### Si3SnO8 (P2/m): finding the share of Si replaced by Ge that gives the wanted maximum zone-centre vibration frequency

To find the share of Si replaced by Ge at which the maximum zone-centre vibration frequency of Si3SnO8 (P2/m) comes to 815 cm⁻¹, give or take 6 cm⁻¹, I did a series of PBE runs in the unnamed plane-wave code. I have 0, 33.3, 66.7 and 100 % to choose from when setting up runs, and nothing in between.

The first run, at 33.3 %, gives 849 cm⁻¹. The result is too high. I made a second run at 0 % to find the direction, and it gives 890 cm⁻¹.

The linear estimate from the last two points is about 61 %. I ran the closest available setting, 66.7 %, and got 814 cm⁻¹. That is within the tolerance, so the search ends here.